Question: at which pressure does the minimum direct gap of HC2 (P2_1/c) reach 2.29 eV, within 0.01 eV? We answer this with rVV10 calculations in VASP. Only the settings 0, 1, 2 and 3 GPa are available for runs.

We start at 3 GPa. The result is 2.25 eV.

Run one sat at the edge of the available settings. The value it gave was too low. So the search can only move one way from here. Next up is 2 GPa, which gives 2.29 eV. The result falls within the tolerance. The search is done, with two runs in total.